Locating a crystal with a set volume per atom among crystals that contain sodium

The volume per atom of 11 crystals that contain sodium is calculated one candidate at a time, with r2SCAN in VASP, until one reaches 21.4 Å³ within 0.9 Å³. For all candidates the mean atomic mass is known and listed below.

| candidate | structure | mean atomic mass (u) |
|---|---|---|
| Na4CuO3 | Cc | 25.44 |
| NaAlGe | P4/nmm | 40.87 |
| NaSi2 | P4_132 | 26.39 |
| Na2NiO2 | Immm | 27.33 |
| Na2SnPbO4 | P-6m2 | 54.49 |
| KNaI2 | R-3m | 78.97 |
| BaNaZrBiO6 | P4/nmm | 55.65 |
| NaLiNb2Se6 | Amm2 | 68.96 |
| Na2CO3 | P6_3/mmc | 17.66 |
| NaCaYCu2S4 | P-42m | 45.26 |
| Na2HgS2 | I4/mmm | 62.14 |

Within crystals that contain sodium, earlier results show mean atomic mass and volume per atom mostly rising together, a higher mean atomic mass with a larger volume per atom. This guides the search. The search starts with KNaI2, which gives 38.8 Å³. Too high. Next is a crystal with a lower mean atomic mass: NaCaYCu2S4, at 45.26 u. It gives 23.6 Å³. Following a linear estimate, the target should lie at a mean atomic mass of about 40.38 u. No remaining crystal is closer to this than NaAlGe, at 40.87 u. Its result is 21.0 Å³. This meets the target within the tolerance, so the search ends here with this crystal.